The task is to find, among 10 crystals of space group C2/m that contain gallium, one whose Young's modulus is 46 GPa, within 9 GPa. Candidates are calculated one after another with PET-OMat-S in UPET.

The table below lists the mean nearest-neighbour distance for each candidate, taken from earlier calculations.

| candidate | mean nearest-neighbour distance (Å) |
|---|---|
| La4Ga2N5 | 2.111 |
| KScGa8 | 2.691 |
| Sc4Ga3N7 | 2.114 |
| Ga2Pt3Sb2 | 2.587 |
| CaScGa8 | 2.627 |
| Sc5GaN6 | 2.220 |
| Mn3Ga2Fe3 | 2.524 |
| ZnGa4Ni | 2.470 |
| Y2Al4GaInN8 | 2.121 |
| Sc2AlGaN4 | 2.138 |

Among crystals of space group C2/m that contain gallium, a larger mean nearest-neighbour distance has mostly gone with a lower Young's modulus in earlier results, and this guides which candidate we try.

We start with Sc4Ga3N7. Its Young's modulus comes out as 283 GPa.

The last value is too high. A larger mean nearest-neighbour distance points to CaScGa8, at 2.627 Å, which gives 47 GPa.

The result is close enough to 46 GPa, so we have found the crystal we were after.